Finding the biaxial strain in the (001) plane at which LiBO2 (P2_1/c) attains a chosen minimum direct gap

Using r2SCAN in VASP 6.6.1, I searched for the biaxial strain in the (001) plane at which the calculated minimum direct gap of LiBO2 (P2_1/c) equals 6.276 eV to within 0.010 eV. Calculations can be carried out only at the following settings: -1.5, -1, -0.5 and 0 %.

The first run, at 0 %, gave 6.364 eV. Starting from an extreme setting gave a value that was too high. With every remaining setting on one side, −1 % was tried next, and the result was 6.217 eV. A straight line through the last two runs reaches the target at about −0.60 %. The nearest available setting is −0.5 %, which gave 6.270 eV. This lies within the tolerance around the target of 6.276 eV, so I ended the search after three runs.